The question is which of 10 crystals that contain selenium has a maximum zone-centre phonon frequency without LO shift of 824 cm⁻¹, to within 6 cm⁻¹. Candidates are calculated one after the other with PET-MAD-S 1.6 in UPET 0.3.1. Previous calculations have determined the mean nearest-neighbour distance of all candidates. The table gives these results.

```
candidate	mean nearest-neighbour distance (Å)
Hg3Pb2Se5 (I-4m2)	2.7681
GaCuSeS (P3m1)	2.3010
ZnPbSe2 (P3m1)	2.5884
PSe2F (Amm2)	1.9618
ZnPtSe2 (C2/m)	2.4091
Sb2Se8I (I422)	2.5513
Zn3Te2Se (Imm2)	2.5252
Cd2SeS (P6_3mc)	2.5737
Zn7Te5SeS (Cm)	2.5206
Zn3Te2Se (P-3m1)	2.7744
```

Among crystals that contain selenium, a larger mean nearest-neighbour distance mostly goes with a smaller value of the maximum zone-centre phonon frequency without LO shift, according to earlier results. The search uses this relation.

1. First, Zn3Te2Se (Imm2) is examined. Its maximum zone-centre phonon frequency without LO shift is 210 cm⁻¹.
2. The value falls short of the target, so the search moves to a smaller mean nearest-neighbour distance. The next candidate, GaCuSeS, has 2.3010 Å. It yields 312 cm⁻¹.
3. Since the result is too low, a candidate with a smaller mean nearest-neighbour distance is chosen. PSe2F has a mean nearest-neighbour distance of 1.9618 Å and gives 825 cm⁻¹.

The candidate PSe2F gives 825 cm⁻¹ and so meets the target of 824 cm⁻¹. In all, three runs were made.